**Locating the strain along [001] under uniaxial stress at which Al3Ga2InN6 (Cm) attains a target minimum direct gap**

At which strain along [001] under uniaxial stress does the minimum direct gap of Al3Ga2InN6 (Cm) come to 2.01 eV, within 0.01 eV? This question is addressed by PBEsol calculations performed with VASP. The search is restricted to the discrete settings -0.5, 0, +0.5 and +1 %.

The search begins at +1 %, where the value is 1.90 eV. Because the first run, performed at the limiting setting, fell short of the target, the search is confined to one side, and 0 % is evaluated next, yielding 1.98 eV.

A straight line through the last two runs reaches the target at approximately -0.37 %. The nearest available setting, -0.5 %, gives 2.01 eV. At -0.5 %, the value of 2.01 eV lies within tolerance, concluding the search after three runs.